The biaxial strain in the (001) plane at which Cr6IrRuN2 (P4/mmm) reaches a given mean nearest-neighbour distance

To find the biaxial strain in the (001) plane at which Cr6IrRuN2 (P4/mmm) has a mean nearest-neighbour distance of 2.076 Å (within 0.001 Å), calculations were run with PBE using VASP 6.6.1. The data set contains runs for 0, +1, +2 and +3 %, and for no other settings.

At 0 %, the first calculation gives 2.061 Å. Because stretching a crystal usually moves its atoms apart, a value that is too low tells us which side to search next. The next setting is +2 %, with a result of 2.071 Å. From a straight line through the last two points, the target lies at about +3.0 %. The run at +3 %, which is closest to that, gives 2.076 Å. This is within the tolerance, so the search ends at +3 % with 2.076 Å, after three runs in total.

For reference, every run mentioned so far is collected in the following table in the order it was carried out.

| strain (%) | mean nearest-neighbour distance (Å) |
|---|---|
| 0 | 2.061 |
| 2 | 2.071 |
| 3 | 2.076 |